Task: find the pressure at which Ti4FeS8 (C2/m) has a lattice parameter a of 10.6692 Å (tolerance 0.0200 Å). Calculations are run with CHGNet 0.3.0 in the chgnet package. No settings other than 0, 2.5, 5 and 10 GPa can be run.

The first run is made at 0 GPa. Result: 11.0810 Å. Because pressure usually shortens the lattice parameters, and the value obtained so far is too high, the search was moved to 2.5 GPa. This run gave 10.9639 Å. The linear estimate is about 8.8 GPa. Nearest setting: 10 GPa. Result: 10.6713 Å. The result lies within the tolerance of the target, so the search was ended after three runs.